Determination of the biaxial strain in the (001) plane at which InAg6Sn (P4/mmm) attains a prescribed volume per atom

Calculations with r2SCAN, performed with VASP, are used to establish at which biaxial strain in the (001) plane the volume per atom of InAg6Sn (P4/mmm) comes to 18.00 Å³ within 0.03 Å³. The settings open to calculation are restricted to -4.5, -3, -1.5 and 0 %.

The starting point is 0 %, for which 18.64 Å³ is found. The value obtained so far is too high. Since stretching a crystal usually gives it more volume, the next run is made at -3 %, which gives 18.30 Å³. If the last two runs are joined by a straight line, the target is reached at about -5.6 %. The nearest setting that can be used is -4.5 %, where the value is 18.02 Å³. This value lies within the tolerance of the target, so the search is concluded after three runs.